Searching crystals that contain silicon for a target maximum zone-centre phonon frequency without LO shift

This search goes through 11 crystals that contain silicon looking for a maximum zone-centre phonon frequency without LO shift of 401.60 cm⁻¹ within 10.00 cm⁻¹. The maximum zone-centre phonon frequency without LO shift of each candidate comes from a separate MACE-MPA-0 calculation in MACE. To guide the choice, here is the known mean atomic mass of each candidate.

| candidate | mean atomic mass (u) |
|---|---|
| Cu2SiGeO6 (R3) | 32.4 |
| PtIr3Si2Ge2 (Amm2) | 121.6 |
| NiAg2PtSi4 (Pm) | 72.7 |
| V4Ni4Si3Ge (Pm) | 49.6 |
| NbVWSi6 (Fmm2) | 55.1 |
| SnSiO4 (P-3m1) | 35.1 |
| MnCdCoSi (P4mm) | 63.6 |
| MgScPtSi (P6_3mc) | 73.1 |
| MoSiGe (Pmn2_1) | 65.6 |
| SiGe2Sn3 (P3m1) | 88.2 |
| Nb7NiSi8 (Pm) | 58.4 |

In earlier results for crystals that contain silicon, the maximum zone-centre phonon frequency without LO shift was mostly lower where the mean atomic mass was higher. We use that to pick the next candidate. First up is NiAg2PtSi4. The calculation gives a maximum zone-centre phonon frequency without LO shift of 350.84 cm⁻¹. Below target. Going to a lower mean atomic mass, we calculate MoSiGe (65.6 u) and get 343.14 cm⁻¹. The rule of thumb did not hold for MoSiGe, whose result moved away from the target. So mean atomic mass alone does not decide it. We need to go up, so we try MnCdCoSi, whose mean atomic mass of 63.6 u is lower. The calculation gives 298.03 cm⁻¹. The result for MnCdCoSi moved away from the target, against the rule of thumb, so mean atomic mass is clearly not the only thing that matters. We need to go up, so we try NbVWSi6, whose mean atomic mass of 55.1 u is lower. The calculation gives 401.01 cm⁻¹. That matches 401.60 cm⁻¹ within the tolerance, so this crystal is the one, found after four runs.